**Finding the strain along [001] under uniaxial stress at which Ni3Au2Sn2 (C2/m) reaches the wanted transverse strain**

The task is to find the strain along [001] under uniaxial stress giving Ni3Au2Sn2 (C2/m) a transverse strain of -0.7 %, to within 0.1 %. Runs are done with PBE in Quantum ESPRESSO. Runs are possible only at -1.5, -0.75, +0.75 and +1.5 %.

Starting at -0.75 % gives 0.3 %. The value so far is too high. Since a crystal that is stretched in one direction usually shrinks across it, the next run used +0.75 %, which gave -0.3 %. The last two runs, joined by a straight line, point to about +1.75 %. The nearest setting available is +1.5 %, which gives -0.7 %. This is within tolerance of the target, so the search ends.

The table lists every run above in the order it was made.

<table>
<tr><th>strain (%)</th><th>transverse strain (%)</th></tr>
<tr><td>-0.75</td><td>0.3</td></tr>
<tr><td>0.75</td><td>-0.3</td></tr>
<tr><td>1.5</td><td>-0.7</td></tr>
</table>